The goal is a volume per atom of 12.97 Å³, within 0.02 Å³, for SiO2 (P3_121). The setting to adjust is the strain along [0001] under uniaxial stress, and each run uses PBEsol in ABINIT. The settings that can be run are -2, -1, 0, +1 and +2 %, and nothing in between.

We start at -1 % and obtain 12.79 Å³.

So far the result is too low, and it is known that stretching a crystal usually gives it more volume. The search therefore continues with 0 % and obtains 12.88 Å³.

From a linear estimate based on the last two runs, the target lies near +1.0 %. The closest setting we can use is +1 %, giving 12.98 Å³.

That is close enough to 12.97 Å³ to lie within the tolerance, so the search stops after three runs.